The pressure at which HfWN2 (P-6m2) reaches a target lattice parameter c

Calculations with PBEsol in the unnamed code were used to find the pressure at which HfWN2 (P-6m2) has a lattice parameter c of 5.6806 Å, within 0.0030 Å. No setting other than 0, 2, 4 and 8 GPa is accessible to the calculations.

The first run, at 0 GPa, gave 5.6971 Å. So far the result is too high. It is known that pressure usually shortens the lattice parameters. The search therefore moves to 4 GPa. There the value is 5.6666 Å. A linear estimate from the last two runs places the target near 2.2 GPa. We used the nearest available setting, 2 GPa, and obtained 5.6815 Å. This lies within the tolerance of the target value. No further runs are needed.